# Locating a crystal with a specified transverse speed of sound among crystals of space group I4/m

To find a crystal among 9 crystals of space group I4/m with a transverse speed of sound of 2.21 km/s, within 0.04 km/s, the candidates were calculated one by one with SevenNet-0, using SevenNet. For each candidate, the mean nearest-neighbour distance from earlier calculations is collected in the table below.

| candidate | mean nearest-neighbour distance (Å) |
|---|---|
| TaPt4 | 2.8023 |
| Ni2Pt12Ru | 2.7113 |
| Ni2CuPt12 | 2.7019 |
| FeNi2Pt12 | 2.7067 |
| Cd4HgO5 | 2.3599 |
| TaAg4 | 2.8934 |
| Sr2LiRuO6 | 2.0627 |
| Sr2CuTeO6 | 2.1008 |
| HfTi4N4 | 2.0809 |

In selecting candidates, I relied on the trend found earlier for crystals of space group I4/m: those with a larger mean nearest-neighbour distance mostly showed a lower transverse speed of sound. The search began with TaAg4, which gave 1.31 km/s. This was too low, so a crystal with a smaller mean nearest-neighbour distance was tried next: Ni2CuPt12, with a mean nearest-neighbour distance of 2.7019 Å. It gave 1.54 km/s. Based on a linear estimate from the last two results, the target corresponded to a mean nearest-neighbour distance of about 2.1441 Å. Next came Sr2CuTeO6, the nearest remaining candidate (2.1008 Å), which gave 2.19 km/s. It was thus the crystal the search had aimed at, and no further candidates were examined.